Exercise: the thickness of a film with (110) faces that gives ZrN (rock salt) a chosen work function

At what thickness of a film with (110) faces is the work function of ZrN (rock salt) equal to 3.059 eV, within 0.020 eV? We answer with LDA runs in GPAW 26.7.0. We may compute the crystal at 4.8, 6.4, 8 and 9.6 Å and at no other setting.

Start at 8 Å: the result is 3.244 eV.

The value is above the target, but one point gives no direction. A second run at 9.6 Å gives 3.072 eV.

The result meets the target 3.059 eV within the tolerance, so no further run is needed.